This entry searches 9 crystals of four elements for an effective hole mass of 0.292 mₑ within 0.040 mₑ. Each candidate is calculated in turn with LDA in VASP 6.6.1. The table lists the band gap of every candidate, taken from earlier calculations.

| candidate | structure | band gap (eV) |
|---|---|---|
| Hf2TiSiO8 | I-4m2 | 3.78 |
| ZnAlGaSe4 | I-4 | 1.88 |
| Zn4CdGeO6 | R3 | 1.96 |
| Lu2AlGaO6 | P-6m2 | 2.83 |
| MgZn3Be2Se6 | P31m | 2.07 |
| Sc2GaInO6 | P-3m1 | 2.29 |
| Al5BPN5 | P3m1 | 1.49 |
| Al2GaInN4 | P-42m | 2.08 |
| SnPbBi2O6 | R3 | 2.04 |

Among crystals of four elements, a larger band gap has mostly gone with a larger effective hole mass in earlier results. The choice of the next candidate relies on this, within crystals of four elements only. The search begins with Zn4CdGeO6, whose effective hole mass comes out at 0.951 mₑ. Too high: the search moves to a smaller band gap, choosing ZnAlGaSe4 (1.88 eV). The result is 0.319 mₑ. With this result the crystal meets the target of 0.292 mₑ, after two runs in all.